Among 9 crystals of space group I-42d that contain sulfur, we look for one with a lattice parameter c of 10.72 Å, within 0.20 Å. The lattice parameter c is calculated with r2SCAN using VASP, for one candidate after another. Each candidate's mean atomic mass is known in advance. The values are as follows.

```
candidate	mean atomic mass (u)
TlAgS2	94.1
GeS2	45.6
TlCuS2	83.0
AgGaS2	60.4
KGaS2	43.2
Hg2TeS	140.2
SiS2	30.7
B2CS	16.4
Cd2TeS	96.1
```

Since earlier results for crystals of space group I-42d that contain sulfur show that a higher mean atomic mass mostly goes with a larger lattice parameter c, we can use the mean atomic mass to guide the choice.

For the first candidate, KGaS2, the lattice parameter c is 8.42 Å. That is too low, so the next candidate should have a higher mean atomic mass: Cd2TeS, at 96.1 u. It gives 12.40 Å. A linear estimate from the two most recent results suggests a mean atomic mass of roughly 73.8 u. The closest candidate left is TlCuS2, at 83.0 u, which yields 11.25 Å. Too high. AgGaS2, with a lower mean atomic mass of 60.4 u, comes next. It yields 10.40 Å. After four runs, it is worth taking stock. The rule behind the search, together with the values computed so far, places the wanted mean atomic mass between 60.4 u and 83.0 u. None of the candidates left to try has a value in that interval, so the search stops at this point. Of the crystals computed, AgGaS2 came closest, at 10.40 Å.